## Which of the crystals that contain lutetium reaches the wanted band gap

We search 12 crystals that contain lutetium for a band gap of 2.38 eV within 0.20 eV, running PBE in VASP for one candidate after another.

For each candidate, the mean nearest-neighbour distance is already known from previous calculations:

| candidate | structure | mean nearest-neighbour distance (Å) |
|---|---|---|
| LaLuSc2O6 | R32 | 2.13 |
| LuYSc2O6 | P4/mmm | 2.17 |
| Lu2Se2S | P-6m2 | 2.72 |
| LuScTa2O8 | Cm | 1.96 |
| Lu2ScAlO6 | R3 | 2.02 |
| NaLuO2 | R-3m | 2.33 |
| KLuTaAlO6 | P4mm | 2.07 |
| Lu2BeP2S | P-6m2 | 2.37 |
| KLuTeSe | Pmm2 | 2.89 |
| EuLu3Cd2Hg2 | P-4m2 | 3.19 |
| LuMg3 | Cu3Au type | 3.26 |
| La2LuAlO6 | P3m1 | 2.18 |

Among crystals that contain lutetium, a larger mean nearest-neighbour distance has mostly gone with a smaller band gap in earlier results. The search uses this to pick candidates.

1. We start with LuMg3. Its band gap comes out as 0.00 eV.
2. That is too low, so a crystal with a smaller mean nearest-neighbour distance comes next: Lu2Se2S, with a mean nearest-neighbour distance of 2.72 Å. It gives 1.04 eV.
3. A straight line through the last two results puts the target at a mean nearest-neighbour distance of about 2.02 Å. Of the remaining candidates, Lu2ScAlO6 comes nearest (2.02 Å) and gives 4.73 eV.
4. A straight line through the two latest results suggests a mean nearest-neighbour distance of about 2.47 Å. The next run is for Lu2BeP2S, at 2.37 Å, and gives 0.91 eV.
5. A linear estimate from the last two results points to a mean nearest-neighbour distance near 2.24 Å. The closest remaining candidate is La2LuAlO6, at 2.18 Å, with a result of 2.47 eV.

This is within tolerance: La2LuAlO6 gives 2.47 eV for a target of 2.38 eV, after five runs.